## ZnPbO2 (P4mm): the strain along [100] under uniaxial stress required for a given transverse strain

For ZnPbO2 (P4mm), the strain along [100] under uniaxial stress was sought at which the transverse strain equals 0.5 %, within 0.1 %. The answer was obtained from rev-vdW-DF2 calculations in VASP. Calculations are restricted to the settings -2, -1, +1 and +2 %, and no others can be run.

A value of -1.0 % was obtained from the first run, at +2 %. So far the value is too low. The next setting, -1 %, was picked on the side indicated by the fact that a crystal that is stretched in one direction usually shrinks across it, and it gave 0.5 %. This agrees with the target of 0.5 % within the tolerance. In total, two runs were made.